Finding a crystal with a chosen maximum atomic spin moment among films that contain chromium

This section searches 13 films that contain chromium for a maximum atomic spin moment of 2.795 μB within 0.050 μB. Each candidate is calculated in turn with PBEsol in VASP.

Earlier calculations give the mean nearest-neighbour distance of each candidate, as the following table lists.

| candidate | crystal structure | film | mean nearest-neighbour distance (Å) |
|---|---|---|---|
| CrO2(100) | P4_2/mnm | 6.6 Å | 1.821 |
| CrSe(11-20) | NiAs type | 5.5 Å | 2.478 |
| MnCrTe2(10-10) | P-3m1 | 3.5 Å | 2.745 |
| Nb2MnCrP2(100) | Pmn2_1 | 5.3 Å | 2.387 |
| CrAgS2(11-20) | R3m | 3.5 Å | 2.297 |
| CrCo2Si(110) | Heusler | 3.9 Å | 2.334 |
| CrAgTeSe(11-20) | R3m | 4.3 Å | 2.432 |
| CrSb2(001) | Pnnm | 4.7 Å | 2.623 |
| Cr2SO3(100) | – | 9 Å, S at the surface | 1.891 |
| CrMoSn4(0001) | – | 10 Å, Mo at the surface | 2.770 |
| CrPtTe2(11-20) | P-3m1 | 6.2 Å | 2.657 |
| CrB2(11-20) | – | 7 Å, Cr at the surface | 1.865 |
| CrAgTe2(11-20) | P-3m1 | 8.3 Å | 2.667 |

Earlier results establish a rule that holds for films that contain chromium: the mean nearest-neighbour distance and the maximum atomic spin moment mostly rise together. This rule steers the search.

1. For the first candidate, CrB2(11-20), the calculation yields 0.625 μB.
2. We continue with CrMoSn4(0001), whose mean nearest-neighbour distance is larger at 2.770 Å, because the last result is too low. This yields 2.830 μB.

With this value within the tolerance, the search has found its crystal after two runs.